Search over pressure for a wanted mean nearest-neighbour distance of ZrW2Mo (P2/m)

What pressure brings the mean nearest-neighbour distance of ZrW2Mo (P2/m) to 2.73 Å, within 0.01 Å? This was settled by calculations with PBE, using GPAW 26.7.0. Only 0, 5, 10 and 20 GPa are available as settings for these runs.

A first run was made at 0 GPa and gave 2.76 Å.

It is known that pressure usually brings the atoms closer together. With the current value too high, the search was therefore moved to 5 GPa, where 2.75 Å was found.

Going further in the same direction, a run at 10 GPa was made, giving 2.73 Å.

The tolerance is met by this value, so the search was concluded.